To find the share of Si replaced by Ge at which Si3SnO8 (Pmmm) has a band gap of 3.10 eV, within 0.10 eV, a series of LDA calculations was run in GPAW 26.7.0. The calculations start from structures that had previously been relaxed with PBEsol. Only the settings 0, 33.3, 66.7 and 100 % were available for the runs.

Starting from 33.3 %, the first result is 2.28 eV. The value is below the target. Since one run alone does not indicate the direction, a second calculation follows at 66.7 %, yielding 1.50 eV. The last step went the wrong way, so the next run is at 0 %, on the other side. It gives 3.05 eV. The value is close enough to the target, and the search ends after three runs.